Looking through crystals of space group P3m1 for the right longitudinal speed of sound

My goal was to find, among 13 crystals of space group P3m1, one whose longitudinal speed of sound comes to 6.58 km/s within 0.20 km/s. I ran PBE calculations in the unnamed plane-wave code for one candidate at a time.

Here is the volume per atom for each candidate, taken from earlier calculations:

```
candidate  volume per atom (Å³)
GaAlN2                     11.2
AlIn2N3                    14.2
Ga2InAs2P                  24.7
ScInN2                     15.2
VSiC2                      11.0
Si5Ge                      20.9
Ga3As2P                    22.7
MgGeN2                     12.3
CsScWMoO8                  21.1
Be2CdHgS4                  19.9
Mg3Te2Se                   31.8
Zn6TeSe5                   24.5
Si5C                       17.0
```

I chose with one rule in mind: for crystals of space group P3m1, earlier results show the volume per atom and the longitudinal speed of sound mostly move in opposite directions, so a larger volume per atom points to a lower longitudinal speed of sound.

1. For VSiC2, my first calculation, I got 9.24 km/s.
2. Too high. Next I took Be2CdHgS4, whose volume per atom is larger (19.9 Å³), and got 4.57 km/s.
3. Following a straight line through the last two results, the target lies at a volume per atom of about 16.1 Å³. The nearest crystal left is Si5C (17.0 Å³), and its result was 8.54 km/s.

After three runs, I have to stop the search without a match. Going by the results so far and the rule I used to pick candidates, the crystal we want should have a volume per atom between 17.0 Å³ and 19.9 Å³, but none of the candidates I haven't tried yet falls in that range. The closest I got was Si5C's, at 8.54 km/s.